Our goal was a mean nearest-neighbour distance of 2.97 Å, within 0.01 Å, for YSb (rock salt). The question was which pressure gave this, and we found out by calculation with PET-OMAD-S in UPET 0.3.1. We could only run calculations at 0, 2, 4 and 6 GPa, so we limited the search to these settings.

At 4 GPa, the first calculation gave 3.00 Å.

We were too high at this stage. Since pressure usually brings the atoms closer together, we moved to 6 GPa, on the side that should correct this. That run gave 2.97 Å. That was close enough, and the search ended here.